Which of 11 crystals that contain zinc has a volume per atom of 15.1 Å³, within 0.7 Å³? The volume per atom is calculated for one candidate at a time, with MS2 in VASP 6.6.1. The mean atomic mass of each candidate is already known. It is listed below.

| candidate | mean atomic mass (u) |
|---|---|
| ZnPt (P4/mmm) | 130 |
| ZnCdTe2 (P-4m2) | 108 |
| ZnF2 (rutile) | 34 |
| ZrZn2 (cubic Laves) | 74 |
| Mg2ZnN2 (P-3m1) | 28 |
| MgZnO2 (P4/mmm) | 30 |
| LiZn (P4/mmm) | 36 |
| ZnTe (R3m) | 96 |
| NbZn2 (cubic Laves) | 75 |
| MnZn6 (Cmmm) | 64 |
| InGaZnO4 (R3m) | 45 |

For crystals that contain zinc, earlier results link a higher mean atomic mass with a larger volume per atom in most cases. The choice of the next candidate followed this rule.

1. First, ZnCdTe2 is tried. It gives a volume per atom of 31.2 Å³.
2. The result is too high. The next crystal, MgZnO2, has a lower mean atomic mass of 30 u. It yields 9.5 Å³.
3. A straight line through the last two results puts the target at a mean atomic mass of about 50 u. Of the remaining candidates, InGaZnO4 comes nearest, with 45 u. It gives 11.7 Å³.
4. By a linear estimate, the target lies at a mean atomic mass of about 68 u. The nearest candidate left is MnZn6 (64 u). It gives 14.6 Å³.

This is the crystal that was looked for. No further crystals were checked.